Search among films with (010) faces for a target surface energy

The aim is to find, among 11 films with (010) faces, one with a surface energy of 0.92 J/m², within 0.02 J/m². Candidates are calculated one after the other with Stillinger-Weber in LAMMPS. Previous calculations provide the following mean nearest-neighbour distance for the candidates.

| candidate | crystal structure | film | mean nearest-neighbour distance (Å) |
|---|---|---|---|
| ZnCdSeS(010) | Pmc2_1 | 21.1 Å | 2.44 |
| Zn5Te2SeS2(010) | Imm2 | 8.2 Å | 2.46 |
| Cd5HgTe3Se3(010) | Cm | 6.7 Å | 2.67 |
| Hg3SeS2(010) | Cm | 19.0 Å | 2.55 |
| Cd4HgTe4Se(010) | Imm2 | 11.4 Å | 2.74 |
| ZnHg3Te2Se2(010) | Cm | 10.9 Å | 2.60 |
| ZnCdHg4Se6(010) | Cm | 6.4 Å | 2.56 |
| ZnCd2SeS2(010) | Imm2 | 12.1 Å | 2.44 |
| Cd2SeS(010) | Pmc2_1 | 21.9 Å | 2.55 |
| Zn5SeS4(010) | Cm | 7.7 Å | 2.36 |
| Zn4TeSeS2(010) | Cm | 10.1 Å | 2.41 |

The search is guided by earlier results for films with (010) faces, in which a larger mean nearest-neighbour distance mostly came with a lower surface energy.

1. First, Cd4HgTe4Se(010) is calculated. Result: 0.60 J/m².
2. The value is too low. The candidate Cd2SeS(010) has a smaller mean nearest-neighbour distance, 2.55 Å, and its result is 0.70 J/m².
3. Since the value is below the target, the search moves to a smaller mean nearest-neighbour distance. ZnCdSeS(010), at 2.44 Å, yields 0.82 J/m².
4. The result falls short of the target. Next comes Zn5SeS4(010), whose mean nearest-neighbour distance is smaller at 2.36 Å. Result: 1.12 J/m².
5. Linear estimate from the last two results: a mean nearest-neighbour distance of about 2.41 Å. The closest remaining candidate is Zn4TeSeS2(010), at 2.41 Å. Result: 0.93 J/m².

This crystal is the one sought, and the search stops after five runs.